**Target mean nearest-neighbour distance for SrS (rock salt): search over the biaxial strain in the (110) plane**

This page records a search for the biaxial strain in the (110) plane that gives SrS (rock salt) a mean nearest-neighbour distance of 3.0459 Å, within 0.0010 Å. All runs were made with PBE in VASP. Runs can be performed at the following settings only: 0, +1.2, +2.4 and +3.6 %.

The first run is made at 0 %, and 3.0308 Å is obtained. Because stretching a crystal usually moves its atoms apart, a value that is too low indicates on which side the next setting should lie. The setting +1.2 % was taken and yielded 3.0381 Å. The linear estimate from the last two runs is about +2.5 %. At +2.4 %, the closest setting available, 3.0463 Å is obtained. The search ends at +2.4 %, where 3.0463 Å is obtained, after three runs.